Task: find the thickness of a film with (001) faces at which Sc3Ga2N5 (C2/m) has a band gap of 1.029 eV ± 0.008 eV, using PBEsol in VASP 6.6.1. Only 4.9, 9.8, 14.8 and 19.7 Å are available as settings for the runs.

A first calculation at 4.9 Å yields 0.000 eV. Since the first run, at an extreme setting, came out too low, the search can only move in one direction. 9.8 Å is next and yields 0.884 eV. The value moved toward the target without reaching it. Going further, to 14.8 Å, gives 1.028 eV. That meets the target 1.029 eV within the tolerance. Search complete after three runs.

The table lists all runs described above in the order in which they were made.

```
thickness (Å)	band gap (eV)
4.9	0.000
9.8	0.884
14.8	1.028
```